We look for the thickness of a hydrogen-capped film with (110) faces that brings the electron affinity of SiC (zinc blende) to 2.354 eV, with a tolerance of 0.040 eV. Each run uses HSE06 in VASP. You start from structures that were already relaxed with PBE. You can run the calculation only at 6.2, 9.3, 12.4 and 15.5 Å.

You start at 12.4 Å and obtain 2.947 eV. This lies too high. To learn which way the value moves, a second run at 9.3 Å follows, giving 2.740 eV. Still short of the target, you push on to 6.2 Å. The result is 2.357 eV. That meets the target within the tolerance. The search ends here, after three runs.

The table below lists every run described above, in the order in which they were made.

```
thickness (Å)  electron affinity (eV)
12.4                            2.947
9.3                             2.740
6.2                             2.357
```